### Searching crystals that contain cadmium for a wanted longitudinal speed of sound

Among 10 crystals that contain cadmium, we looked for one with a longitudinal speed of sound of 4.134 km/s, within 0.030 km/s. The longitudinal speed of sound was calculated with AM05 in SIESTA 5.4.2, candidate by candidate. We started from earlier results. The table gives the volume per atom for each candidate.

| candidate | volume per atom (Å³) |
|---|---|
| LiLaCdSb2 (Pmmm) | 25.56 |
| CdSe (wurtzite) | 29.05 |
| MgCd2Te3 (P6_3mc) | 34.95 |
| Cd3SeS2 (Imm2) | 25.79 |
| CdS (wurtzite) | 25.33 |
| Ga2CdS4 (I-4) | 22.67 |
| ZnCd3Se4 (P-43m) | 26.66 |
| ZnCdSn2O6 (R3) | 12.34 |
| CdCuS2 (P3m1) | 20.80 |
| Cd2SeS (P-4m2) | 26.34 |

The choice followed earlier results for crystals that contain cadmium. In these, the longitudinal speed of sound was mostly lower where the volume per atom was larger.

The search began with LiLaCdSb2, which gave 3.698 km/s.

Below the target. A crystal with a smaller volume per atom was needed. We took CdCuS2 (20.80 Å³), which gave 4.234 km/s.

The linear estimate gave a volume per atom of about 21.69 Å³. Ga2CdS4, at 22.67 Å³, was the nearest candidate left. Its result was 4.128 km/s.

This was the crystal we were looking for. The search stopped.